### Selecting from crystals of three elements by elastic constant C33

Exercise: which of 14 crystals of three elements has an elastic constant C33 of 74.04 GPa, within 10.00 GPa? The elastic constant C33 is calculated one candidate at a time with PW91 in SIESTA 5.4.2.

Values of mean nearest-neighbour distance for the candidates, known from earlier calculations, are given in the table.

| candidate | structure | mean nearest-neighbour distance (Å) |
|---|---|---|
| LiNbO3 | R3c | 1.9358 |
| KBiTe2 | R-3m | 3.2841 |
| LiLaAg2 | P4/mmm | 3.1113 |
| ScInO3 | R3c | 2.0939 |
| Al3P2N | I-4m2 | 2.1911 |
| LuIn2Ge | P4/mmm | 3.0655 |
| MgZn2N2 | P-3m1 | 2.1105 |
| LiNbO3 | R-3 | 1.9547 |
| Al2NiRh | P4/mmm | 2.5404 |
| HgCdTe2 | P3m1 | 2.8463 |
| CaGa2Se4 | I-4 | 2.5260 |
| Sc2InN3 | P-3m1 | 2.2732 |
| Sc2AlN3 | P-3m1 | 2.1759 |
| GaH2F | P4/mmm | 1.7986 |

In earlier results for crystals of three elements, crystals with a larger mean nearest-neighbour distance mostly have a lower elastic constant C33. This rule, which applies to crystals of three elements, directs the search. For LiLaAg2, the first candidate, the calculation gives 49.91 GPa. This is too low, so a crystal with a smaller mean nearest-neighbour distance is tried next: LuIn2Ge, whose mean nearest-neighbour distance is 3.0655 Å. It gives 80.83 GPa. Since this agrees with the target 74.04 GPa, the crystal sought has been found.